# Screening single layers for a chosen electron affinity

Among 9 single layers, one with an electron affinity of 3.50 eV, within 0.07 eV, is sought. Candidates are calculated one at a time with WC in GPAW 26.7.0. The calculations start from structures relaxed earlier with PBEsol.

The following table gives, for each candidate, the band gap obtained in earlier calculations.

| candidate | band gap (eV) |
|---|---|
| SnS | 1.237 |
| CdBiClO2 | 3.219 |
| GeSnSe4 | 0.208 |
| MnCdBr4 | 1.800 |
| ZrHfP2I2 | 1.140 |
| Ga2SeS | 2.208 |
| CdBi2S4 | 1.016 |
| GeO | 2.090 |
| CrBr3 | 1.606 |

Earlier results for single layers show that those with a larger band gap mostly have a smaller electron affinity. The choice of candidate follows this rule.

The search starts with CdBi2S4, which gives 5.15 eV. Since the result is too high, CdBiClO2 is taken next, with its larger band gap of 3.219 eV. It gives 3.43 eV. The result meets the target of 3.50 eV within the tolerance, so this is the crystal sought.